**A target band gap among crystals of space group P-62m that contain oxygen**

The task is to find, among 9 crystals of space group P-62m that contain oxygen, a crystal whose band gap is 2.79 eV to within 0.10 eV. Candidates are computed one by one with PBEsol in Quantum ESPRESSO.

The following table collects the mean nearest-neighbour distance of the candidates, as found in earlier calculations.

```
candidate   mean nearest-neighbour distance (Å)
NaO                                        1.94
K3Nb3B2O12                                 1.84
La6TiVO12                                  2.10
Sr2H3NO6                                   1.35
KO                                         2.07
LiO                                        1.76
CsO                                        2.18
K3Ta3B2O12                                 1.84
La3TiO6                                    2.12
```

The choice is guided by what earlier results show for crystals of space group P-62m that contain oxygen, namely that a larger mean nearest-neighbour distance mostly comes with a smaller band gap.

For the first candidate, CsO, the calculation gives 1.93 eV.

The result lies below the target. We therefore move to NaO, with a smaller mean nearest-neighbour distance of 1.94 Å, and obtain 1.82 eV.

This is a step in the wrong direction: NaO departs from the target despite the rule of thumb. So the mean nearest-neighbour distance does not decide everything, and we carry on. To bring the value up, we pick LiO, whose mean nearest-neighbour distance of 1.76 Å is smaller. This yields 1.92 eV.

That is too low, so next we take a crystal with a smaller mean nearest-neighbour distance: Sr2H3NO6, whose mean nearest-neighbour distance is 1.35 Å. It gives 2.83 eV.

That matches 2.79 eV within the tolerance, so this crystal is the one sought, found after four runs.